Finding the thickness of a film with (11-20) faces that gives Mg3HgSe2S2 (P3m1) a target minimum direct gap

We want to find the thickness of a film with (11-20) faces that brings the minimum direct gap of Mg3HgSe2S2 (P3m1) to 2.143 eV, give or take 0.040 eV, using r2SCAN+D3(BJ) in VASP. We took structures that had already been relaxed with r2SCAN. Runs can be done at 4.1, 6.2, 8.3 and 10.4 Å, but not at any setting in between or beyond.

Our starting point is 6.2 Å, which gives 2.477 eV. That is too high, and one run does not show which way to go, so a second run is made at 4.1 Å. It gives 2.964 eV.

The step made things worse, so the next run is at 8.3 Å, in the opposite direction, and gives 2.446 eV. The change helped, just not enough, so we push on to 10.4 Å. The result there is 2.150 eV. This lies within the tolerance, and we stop here after four runs.